The aim is to find the share of Se replaced by Te at which the mean nearest-neighbour distance of ZnCdSe2 (R3m) reaches 2.5130 Å, within 0.0090 Å. Calculations with PBEsol in VASP are used to answer this. Runs can be performed at 0, 25, 50, 75 and 100 %, and at no settings in between.

The first run, at 75 %, gives 2.6069 Å. To learn which way the value moves, a second run is made at 100 %, since the result so far is too high. This run gives 2.6766 Å. A linear estimate from the last two results places the target near 41 %, so the next run is at 50 %, the closest available setting. It yields 2.5370 Å. Moving on in the same direction, the next run at 25 % yields 2.5144 Å, as the previous step was not large enough. Since this falls within the tolerance, the search is finished.